Aim: find the pressure at which NiPtRu2 (P2/m) has a density of states near the Fermi level of 1.528 states/eV per atom (tolerance 0.005 states/eV per atom). Method: PBE, run in GPAW. The available settings are 0, 3, 6 and 12 GPa. No runs are possible between or beyond them.

The first calculation, at 6 GPa, comes out at 1.507 states/eV per atom. That is below the target. With only one point the direction is unclear, so a second run at 3 GPa, giving 1.531 states/eV per atom. This is close enough to 1.528 states/eV per atom, so the search ends here, after two runs. The runs, interpolated, would give exactly 1.528 states/eV per atom at about 3.37 GPa.